There are 11 crystals of three elements to choose from. The aim is a transverse speed of sound of 1.7 km/s, within 0.1 km/s. Candidates are calculated one after the other with PET-MAD-S 1.6 in UPET 0.3.1. We begin with known results. Earlier calculations provide the volume per atom of each candidate, as listed below.

| candidate | volume per atom (Å³) |
|---|---|
| Mg4TiN4 (P-43m) | 12.346 |
| Sr2ZnPt (R3m) | 33.325 |
| Nb4W3Mo (Pm) | 16.938 |
| Ta5NbN6 (Cm) | 11.476 |
| TlHgCl3 (cubic perovskite) | 28.962 |
| HfTiB2 (Pmc2_1) | 11.800 |
| SiGe3Sn2 (Cmc2_1) | 26.074 |
| Nb5CN4 (R-3m) | 10.986 |
| GeSn6Pb9 (R3m) | 38.017 |
| Ag3Pd3Sn2 (R3m) | 17.299 |
| SiSnC2 (I-42d) | 12.959 |

Earlier results suggest a rule that holds for crystals of three elements. Where the volume per atom is larger, the transverse speed of sound is mostly lower. We follow this rule in choosing candidates.

1. The first candidate is Nb5CN4. Its transverse speed of sound comes out as 3.3 km/s.
2. The result lies above the target. We therefore turn to a crystal with a larger volume per atom: SiGe3Sn2, at 26.074 Å³. Its value is 2.7 km/s.
3. Too high. We move to a larger volume per atom and select Sr2ZnPt, with 33.325 Å³. There the value is 1.7 km/s.

With this result the target is met. The search ends here.